We look for the pressure that brings the volume per atom of Ge3Sn5O8 (Cm) to 16.2 Å³ (tolerance 0.1 Å³), calculating with r2SCAN+rVV10 in VASP. Only the settings 0, 0.5, 1 and 1.5 GPa are available for runs.

The search begins at 0 GPa, with a result of 16.4 Å³.

The value so far is too high. Since pressure lowers the volume per atom, the next setting is 0.5 GPa, which gives 16.1 Å³. This is within the tolerance, so the search ends.